Target: a band gap of 0.438 eV for CdSnO3 (C2/m), within 0.007 eV. Setting varied: biaxial strain in the (010) plane. Each run is calculated with PBE in VASP. Only the settings -3, -2, -1 and 0 % are supported for runs.

At 0 %, the first run yields 0.305 eV. Only settings on one side of the first run remain, since that run sat at the end of the range and fell below the target. Running -2 % gives 0.422 eV. Not far enough yet, so the search continues in the same direction to -3 %, which gives 0.456 eV. Between -3 % and -2 % the result passes the target of 0.438 eV, but both values stay outside the tolerance and no further setting is available. The best result is 0.422 eV, at -2 %. A straight line through the two results reaches the target at about -2.5 %.